Searching crystals of four elements for a given effective electron mass

The task is to find, among 13 crystals of four elements, one with an effective electron mass of 0.773 mₑ ± 0.040 mₑ. The candidates are calculated one after another with PBEsol in CP2K. Earlier calculations have already determined the band gap of each candidate. These values are listed here.

| candidate | structure | band gap (eV) |
|---|---|---|
| ScGaCu2O4 | P-3m1 | 0.7 |
| ScGa2BP4 | Pm | 0.5 |
| NaLi3C2O6 | P-3m1 | 3.3 |
| LaAlCu2O4 | C2/m | 1.4 |
| Ba2ZnMoO6 | Fm-3m | 2.2 |
| ScAl2InSe6 | R3 | 1.2 |
| SrTi2PbO6 | Fm-3m | 1.8 |
| Sc2AlInO6 | P-6m2 | 2.4 |
| La2SnPbO6 | R-3 | 2.4 |
| La2ScAlO6 | R-3 | 4.5 |
| Ba4SiGe3O12 | P1 | 3.4 |
| Mg2GeSnS6 | R3 | 0.8 |
| Ba2SrTi3O9 | Amm2 | 2.0 |

For crystals of four elements, earlier results indicate that a larger band gap mostly goes with a larger effective electron mass. The search uses this relation. The search begins with Mg2GeSnS6, and the result is 0.122 mₑ. The result is below the target. The next candidate should have a larger band gap, and Sc2AlInO6 (band gap 2.4 eV) gives 0.553 mₑ. A linear estimate places the target near a band gap of 3.2 eV. The next candidate is NaLi3C2O6 (3.3 eV), the closest of those remaining, with a result of 0.794 mₑ. Since this value is within the tolerance of the target, the crystal is the one sought, found after three runs.